Selecting among crystals that contain scandium by maximum zone-centre phonon frequency without LO shift

The aim is to find, among 12 crystals that contain scandium, one whose maximum zone-centre phonon frequency without LO shift equals 638.9 cm⁻¹ within 20.0 cm⁻¹. Candidates are calculated one at a time with PET-OMat-S, using UPET 0.3.1. Values of bulk modulus for all candidates, known from earlier calculations, are collected in the table below.

```
candidate          bulk modulus (GPa)
Sc3SnB (Pm-3m)                   88.4
Sc2TiNbAg4 (Pmm2)                93.7
Sc5AlN6 (P31m)                  158.4
ScZrPd4 (F-43m)                 148.4
ScNbNi2 (Pm)                    138.5
ScVAlAs (Pm)                     97.0
Y2Sc5N7 (R-3m)                  180.2
Sc2GaIn2N5 (C2/m)               173.2
Sc7GaN8 (P2/m)                  193.6
ScAl2GaN4 (Cm)                  166.6
Sc4AlN5 (R-3m)                  199.1
Y2ScGaN4 (R-3m)                 168.1
```

For crystals that contain scandium, earlier results indicate that the maximum zone-centre phonon frequency without LO shift is mostly higher where the bulk modulus is higher. This trend guides the search.

Sc4AlN5 is calculated first and gives a maximum zone-centre phonon frequency without LO shift of 666.8 cm⁻¹. This is above the target, so a crystal with a lower bulk modulus is next: Sc7GaN8, with 193.6 GPa. It gives 650.2 cm⁻¹. It is the crystal that was looked for, and the search ends here.